Target: a volume per atom of 10.73 Å³ (within 0.01 Å³) for NbN (NiAs type). The biaxial strain in the (11-20) plane is varied and each setting is calculated with r2SCAN in VASP 6.6.1. Calculations are available only at -0.5, 0, +0.5 and +1 %.

First run: +1 %, giving 10.80 Å³.

So far the value is too high. It is known that stretching a crystal usually gives it more volume. Accordingly +0.5 % is tried next and yields 10.73 Å³. This satisfies the tolerance. No more settings are tried.